Which of 13 crystals that contain silicon has a maximum zone-centre phonon frequency without LO shift of 825.94 cm⁻¹, within 20.00 cm⁻¹? The maximum zone-centre phonon frequency without LO shift is calculated with PET-OMAD-S in UPET 0.3.1, one candidate at a time.

Previously calculated values of mean nearest-neighbour distance are as follows.

| candidate | mean nearest-neighbour distance (Å) |
|---|---|
| HfWSi (Pnma) | 2.572 |
| Ta3NbSiC3 (Immm) | 2.228 |
| Si5Sn (P2/m) | 2.390 |
| Al4SiC2 (R-3m) | 2.043 |
| Si7Ge (R3m) | 2.355 |
| SiGeSn2N4 (Pmc2_1) | 1.903 |
| Pt2SiSn (Pmn2_1) | 2.531 |
| CaMgSi (P4/nmm) | 2.842 |
| NbReSi4 (C2/m) | 2.616 |
| TiPtSi2 (P2_1/m) | 2.455 |
| Si9Pb (Imm2) | 2.374 |
| Na2MoSiO6 (R-3) | 1.928 |
| MgAlSi (P4/nmm) | 2.642 |

The choice of candidates follows a trend seen in earlier results for crystals that contain silicon, where a larger mean nearest-neighbour distance mostly goes with a lower maximum zone-centre phonon frequency without LO shift.

The first candidate is CaMgSi, with a calculated maximum zone-centre phonon frequency without LO shift of 309.99 cm⁻¹. The value lies below the target, so Ta3NbSiC3, whose mean nearest-neighbour distance is smaller at 2.228 Å, is calculated next. It gives 695.54 cm⁻¹. The linear estimate from the last two results is a mean nearest-neighbour distance of about 2.020 Å. Al4SiC2, with 2.043 Å, is the nearest remaining candidate. Its result is 833.44 cm⁻¹. The search ends here, since this crystal meets the target within the tolerance.